Using GPAW with LDA, we calculate the formation energy of 11 crystals that contain aluminium one by one until one comes to -0.615 eV/atom, within 0.020 eV/atom. Known values of the volume per atom, from earlier calculations, are as follows:

| candidate | volume per atom (Å³) |
|---|---|
| Al3Ga5Se8 (P3m1) | 23.6 |
| Al2Pt (antifluorite) | 16.8 |
| Al3GaP4 (Cc) | 20.1 |
| Al4As3P (Pmm2) | 21.8 |
| YAl2 (cubic Laves) | 19.3 |
| AlCuPt (Imm2) | 13.1 |
| ScAlAg2 (Heusler) | 16.7 |
| AlInO3 (P6_3/mmc) | 10.6 |
| Al2In2As3P (Cm) | 24.0 |
| NbAlCuPt (F-43m) | 14.4 |
| AlGaSbP (Pmm2) | 23.8 |

Candidates are chosen using a trend seen in earlier results for crystals that contain aluminium. Those with a larger volume per atom mostly show a higher formation energy. We begin with NbAlCuPt, which gives -0.430 eV/atom. The result exceeds the target. We move to a smaller volume per atom and take AlCuPt (13.1 Å³), which yields -0.609 eV/atom. This is within the tolerance, so this crystal is the one sought.